**Identification of a crystal with a specified mean nearest-neighbour distance among crystals that contain phosphorus**

Among 10 crystals that contain phosphorus, one with a mean nearest-neighbour distance of 2.433 Å, within 0.020 Å, is sought. The mean nearest-neighbour distance is calculated for one candidate at a time at the rSCAN level with VASP 6.6.1.

For every candidate, the mean atomic mass is already available and is listed below.

| candidate | structure | mean atomic mass (u) |
|---|---|---|
| GaB3P4 | P-43m | 28.3 |
| Mg4PbAs2P2 | P4/mmm | 57.4 |
| AlInP2 | P3m1 | 50.9 |
| Ca3Ag3SbAsP | P-6 | 74.6 |
| NbP | I4_1md | 61.9 |
| B2SbP | P3m1 | 43.6 |
| CdPbP2 | P-4m2 | 95.4 |
| In2AsP | R3m | 83.9 |
| Al2AsP | R3m | 40.0 |
| Al4SbAs2P | Pmm2 | 51.3 |

The choice of candidates is guided by earlier results for crystals that contain phosphorus, in which those with a higher mean atomic mass mostly show a larger mean nearest-neighbour distance.

For NbP, chosen as the starting candidate, the mean nearest-neighbour distance is found to be 2.544 Å.

Since this result is too high, a crystal with a lower mean atomic mass is selected next: Al4SbAs2P, with 51.3 u, which gives 2.444 Å.

The target of 2.433 Å is thus met by this crystal, and no further candidates were examined.